Here is a search problem. For Ta3Co2Cu (P4/mmm), at which share of Ta replaced by Nb does the lattice parameter a come to 2.764 Å within 0.001 Å? The runs use r2SCAN in the unnamed code. For this exercise, a calculation can be done at 0, 33.3, 50, 83.3 and 100 %, but not in between or beyond these values.

At 0 %, the first calculation gives 2.773 Å. We began at one end of the range and got a value above the target. The search can only continue in one direction now. Trying 33.3 % gives 2.770 Å.

From the last two results, a straight line suggests about 100 %. So we try 100 %, the nearest available setting. The result is 2.749 Å. The last two runs define a straight line that meets the target at around 52 %. At 50 %, the closest setting, we get 2.764 Å. This is within the tolerance, so the search ends here.